Solving for the biaxial strain in the (001) plane at which KNbO3 (cubic perovskite) reaches a target minimum direct gap

Task: find the biaxial strain in the (001) plane that brings the minimum direct gap of KNbO3 (cubic perovskite) to 2.06 eV. The result may deviate by 0.01 eV. We compute with PBEsol in GPAW. Only the following settings can be computed: 0, +0.75, +1.5 and +2.25 %.

A run at 0 % comes first. It returns 2.15 eV. An extreme setting was tried first. The value there is too high. Only one direction is left open. Setting +1.5 % is run next. It yields 2.09 eV. A straight line through the last two runs reaches the target at about +2.25 %. The nearest available setting is +2.25 %. It gives 2.06 eV. The target of 2.06 eV is met within the tolerance. The search stops here.